Using SG4 in VASP, we look for the strain along [0001] under uniaxial stress that brings the mean nearest-neighbour distance of Mg5ZnTe6 (P-31m) to 2.897 Å, within 0.001 Å. Now, runs can be done at -2, -1, 0, +1 and +2 %, but not at any other setting.

The first run is at 0 %, and it comes out at 2.904 Å.

The value so far is too high, and since stretching a crystal usually moves its atoms apart, the next setting to try is -2 %, which gives 2.897 Å. This lands close enough to 2.897 Å, so we are done after two runs.